The aim is to find the biaxial strain in the (010) plane at which FeSe2 (Pnnm) has a maximum zone-centre phonon frequency without LO shift of 315 cm⁻¹, to within 3 cm⁻¹. The runs use PBE in VASP. We can only run the calculations at -1, 0, +1 and +2 %.

First setting: 0 %. Result: 308 cm⁻¹. Too low so far. To learn which way to move, we add a run at -1 %, which gives 321 cm⁻¹. No setting meets the tolerance. The target 315 cm⁻¹ falls between -1 % and 0 %, two neighbouring settings, and the closer of the two is -1 % at 321 cm⁻¹. Interpolating linearly between them gives about -0.5 %.